Among 10 films with (001) faces, one with an ionisation energy of 5.34 eV, within 0.10 eV, is sought. Candidates are calculated one at a time with PBE in VASP 6.6.1. Earlier calculations give the following values of mean nearest-neighbour distance for the candidates:

| candidate | crystal structure | film | mean nearest-neighbour distance (Å) |
|---|---|---|---|
| SiO2(001) | – | 7 Å, O at the surface | 1.59 |
| Cs2KI3(001) | – | 11 Å, Cs at the surface | 3.60 |
| Si2GeN4(001) | P2_1/m | 13.6 Å | 1.73 |
| NbAlO4(001) | C2/m | 18.7 Å | 1.87 |
| SrO(001) | rock salt | 7.8 Å | 2.54 |
| ZnP2(001) | P2_1/c | 3.7 Å | 2.17 |
| BaS(001) | rock salt | 19.3 Å | 3.16 |
| Al2Ga2SiO8(001) | C2/m | 15.0 Å | 1.82 |
| ZnF2(001) | rutile | 4.8 Å | 1.90 |
| MgSiO3(001) | C2/c | 5.0 Å | 1.71 |

Earlier results for films with (001) faces show that a larger mean nearest-neighbour distance mostly goes with a lower ionisation energy. This guides the choice among the candidates. Starting with Si2GeN4(001) gives 5.85 eV. This is too high, so a crystal with a larger mean nearest-neighbour distance comes next: ZnF2(001), with 1.90 Å. It gives 7.91 eV. The result for ZnF2(001) moved away from the target, against the rule of thumb, so mean nearest-neighbour distance is not all that counts. The search goes on. To bring the value down, BaS(001) with a larger mean nearest-neighbour distance (3.16 Å) is calculated next: 4.24 eV. A straight line through the last two results puts the target at a mean nearest-neighbour distance of about 2.78 Å. Of those left, SrO(001) comes nearest (2.54 Å) and gives 3.58 eV. The result for SrO(001) goes the wrong way, showing that mean nearest-neighbour distance is not all that counts. The search continues. To bring the value up, ZnP2(001) with a smaller mean nearest-neighbour distance (2.17 Å) is calculated next: 5.36 eV. The result is within the tolerance, and this crystal is the one sought.